Using VASP with PBE, a series of runs is made to locate the biaxial strain in the (001) plane at which the density of GeSnTe2 (Pm) matches 5.792 g/cm³ to within 0.020 g/cm³. It should be borne in mind that the workflow permits runs at 0, +1, +2 and +3 % alone.

Run one is made at 0 % and gives 5.905 g/cm³. It is known that stretching a crystal usually lowers its density. With the present value too high, the search therefore moves to +1 %, which returns 5.796 g/cm³. That lies within tolerance of the target of 5.792 g/cm³, and the search stops after two runs.